Among 13 crystals that contain sodium, the aim is a formation energy of -2.605 eV/atom (tolerance 0.090 eV/atom). Candidates are calculated one by one using r2SCAN in VASP. The table lists the mean nearest-neighbour distance for every candidate, taken from previous calculations.

```
candidate,structure,mean nearest-neighbour distance (Å)
NaLaTi2O6,I-42m,2.0631
NaSn2BiO6,P4/mmm,2.1695
NaLi2Sb,Heusler,2.9454
Cs3NaH4,Pmmm,2.8960
Na2S3,Cmc2_1,2.4093
NaReO4,I4_1/a,1.8696
NaMgP,P4/nmm,2.6899
NaAgCl2,P-3m1,2.7803
K2NaTaNb2O9,Pm,2.0662
Na3VSe4,I-43m,2.5572
NaSbO3,cubic perovskite,2.1124
NaTiO3,P4mm,1.9598
NaSrSn2O6,Cmmm,2.1542
```

Prior data on crystals that contain sodium link a larger mean nearest-neighbour distance with a higher formation energy in most cases. This relation directs the search.

For NaLaTi2O6, the first candidate, the formation energy comes out as -3.365 eV/atom.

This is too low, so a crystal with a larger mean nearest-neighbour distance follows: Na3VSe4, with 2.5572 Å. It gives -1.089 eV/atom.

Linear estimation gives a mean nearest-neighbour distance of about 2.2281 Å for the target. Among the candidates left, NaSn2BiO6 lies nearest at 2.1695 Å, and its result is -1.624 eV/atom.

To lower the result, the search moves to a smaller mean nearest-neighbour distance with K2NaTaNb2O9 (2.0662 Å), which gives -2.850 eV/atom.

From a straight line through the latest two points, the target corresponds to a mean nearest-neighbour distance of about 2.0868 Å. We calculate NaSbO3 (2.1124 Å), the closest match, and obtain -1.723 eV/atom.

Outcome of the search: no match. The guiding rule and the data so far call for a mean nearest-neighbour distance between 2.0662 Å and 2.1124 Å. No untried candidate lies in this window. Across five runs, the closest value, -2.850 eV/atom, was obtained for K2NaTaNb2O9.